Which of 15 crystals that contain cobalt has a density of 14.09 g/cm³, within 0.30 g/cm³? The density is calculated with SOGGA in VASP, one candidate at a time.

For every candidate, the mean atomic mass is known in advance:

```
candidate     structure  mean atomic mass (u)
CoCu2GeSe4        I-42m                 71.82
Al4CoNi2Ir         Pmmm                 59.56
Ti2Co3Ir3          R-3m                106.15
CoNi3        Cu3Au type                 58.75
CoNiSi2          Pmn2_1                 43.45
CoNiSi2          P2_1/m                 43.45
MnCo2Sn         Heusler                 72.88
CdCoO2           P4/nmm                 50.84
CoSn          NiAs type                 88.82
AlGaCo2         Heusler                 53.64
Ti2Co3PtIr2        C2/m                106.51
CoO           rock salt                 37.47
TiCo3        Cu3Au type                 56.17
Nb5Co4W          P4/mmm                 88.41
Al4CoNi2Cu         Pmmm                 43.47
```

The choice is guided by earlier results for crystals that contain cobalt: those with a higher mean atomic mass mostly have a higher density.

First, CoSn is calculated, giving 9.06 g/cm³. Ti2Co3PtIr2 follows, as its mean atomic mass of 106.51 u is higher and the last result was too low. The result is 13.90 g/cm³. That value lies within the tolerance, and the search among crystals ends here after two runs.